Task: among 12 sheets that contain tin, find one with a work function of 5.26 eV ± 0.04 eV. Each candidate is calculated separately with PBE in GPAW.

Table: mean nearest-neighbour distance of each candidate, from earlier calculations.

| candidate | mean nearest-neighbour distance (Å) |
|---|---|
| ZrTi2SnSe8 | 2.611 |
| ZrTiSn2S8 | 2.525 |
| V2SnS6 | 2.423 |
| GeSn2Te2Se4 | 2.724 |
| TaSnSe3S | 2.562 |
| TaSn2Se5S | 2.592 |
| ZrTaSnSe6 | 2.643 |
| Ta2NbSnTe4Se4 | 2.699 |
| VRhSn2Te6 | 2.734 |
| ReWSn2S8 | 2.441 |
| NbSnTe4 | 2.838 |
| Sn4Te4Se3S | 2.776 |

Among sheets that contain tin, a larger mean nearest-neighbour distance has mostly gone with a smaller work function in earlier results, and the search uses this.

The calculation for NbSnTe4, the first candidate, yields 5.01 eV. Below the target. Next is Sn4Te4Se3S, whose mean nearest-neighbour distance is smaller at 2.776 Å, with a result of 5.21 eV. A straight line through the last two results gives a target mean nearest-neighbour distance of about 2.760 Å. VRhSn2Te6, at 2.734 Å, is the closest one left and yields 4.81 eV. The result for VRhSn2Te6 moved away from the target, against the rule of thumb, so the mean nearest-neighbour distance is not all that matters. Since that is too low, TaSn2Se5S, with a smaller mean nearest-neighbour distance of 2.592 Å, is next. Result: 5.62 eV. Linear estimate: mean nearest-neighbour distance ≈ 2.655 Å. Closest remaining candidate: ZrTaSnSe6, at 2.643 Å. Result: 5.47 eV. The linear estimate is a mean nearest-neighbour distance of about 2.714 Å. Of the remaining candidates, GeSn2Te2Se4 comes closest with 2.724 Å, and it gives 5.25 eV. That is the crystal sought. Search complete after six runs.